# Finding the strain along [001] under uniaxial stress that gives Na2Zn2SeC (P4mm) a chosen density

This search looks for the strain along [001] under uniaxial stress at which the density of Na2Zn2SeC (P4mm) equals 4.196 g/cm³, to within 0.010 g/cm³. All runs are done with PBEsol in VASP 6.6.1. Only -2.4, -1.2, 0, +1.2 and +2.4 % are possible as settings for the runs.

The search starts at +2.4 %. The result is 4.138 g/cm³. The current result is too low, and stretching a crystal usually lowers its density. The search therefore continues with 0 %, which gives 4.241 g/cm³. By a linear estimate from the last two runs, the target lies at about +1.0 %. The next run uses the nearest setting, +1.2 %, and gives 4.189 g/cm³. That meets the target within the tolerance, so the search finishes with three runs.